The volume per atom of AuSn (NiAs type) should come to 22.722 Å³, within 0.006 Å³. Runs with HISS in the unnamed plane-wave code search for the strain along [1-100] under uniaxial stress that gives it. Settings are limited to 0, +1, +2 and +3 %.

At +1 %, the first run gives 22.740 Å³. Stretching a crystal usually gives it more volume. With the current value too high, the next setting is 0 %, which yields 22.724 Å³. That is close enough to the target of 22.722 Å³, and the search stops after two runs.